Sought: the biaxial strain in the (100) plane at which the minimum direct gap of SiGe3O8 (P2/m) reaches 2.246 eV, within 0.030 eV. This is answered by calculations with LDA in GPAW. Relaxation of the structures was done earlier, with r2SCAN, a different method. Calculations are possible at -1, 0, +1 and +2 % and at no other setting.

The first run is made at +2 %. Result: 1.742 eV. The result from the first run, made at one end of the settings, is too low. The search is thus confined to one side, and +1 % follows. The value obtained is 1.891 eV.

A straight line through the last two runs reaches the target at about -1.4 %. The nearest available setting, -1 %, gives 2.245 eV. This is within the tolerance of the target, and the search ends.